### Adjustment of strain along [1-100] under uniaxial stress to reach a set minimum direct gap for WMoSe2S2 (P-3m1)

The question was at which strain along [1-100] under uniaxial stress the minimum direct gap of WMoSe2S2 (P-3m1) would be 1.32 eV, with a tolerance of 0.01 eV. It was answered by runs with r2SCAN in GPAW. The crystal structures had been relaxed beforehand with r2SCAN+D3(BJ). Only the settings -1, -0.5, 0, +0.5 and +1 % were open to calculation.

Starting at 0 %, the calculation returned 1.37 eV. The value lay above the target. Since a single run gave no direction, a second was made at −1 %, giving 1.42 eV.

A linear estimate from the last two runs gave about +1.00 %, and the calculation was therefore made at +1 %, the nearest setting, yielding 1.32 eV. The target of 1.32 eV was thereby met within the tolerance, and the search ended after three runs.